Matching a wanted elastic constant C44 among crystals that contain iron

Which of 8 crystals that contain iron has an elastic constant C44 of 143.78 GPa, within 2.00 GPa? To answer this, the candidates are calculated one at a time with PBE in GPAW.

Below, the formation energy of each candidate is given. All values stem from earlier calculations.

```
candidate	structure	formation energy (eV/atom)
TaAlFe2	Heusler	-0.45
Fe3Si	Fm-3m	-0.30
MgFeCo2	Heusler	0.06
FePt	CsCl type	-0.05
FeRu2Sn	Heusler	0.00
FeCu3	Cu3Au type	0.22
Fe3Sn	Fm-3m	0.08
TaNbAl2Fe4	R-3m	-0.42
```

For crystals that contain iron, a higher formation energy mostly goes with a lower elastic constant C44. The search uses this as a guide.

The search begins with Fe3Sn, which gives 94.21 GPa. The value is too low. So the search moves to a lower formation energy. The next candidate is Fe3Si (-0.30 eV/atom), which gives 145.14 GPa. This is the crystal that was looked for. The search ends here.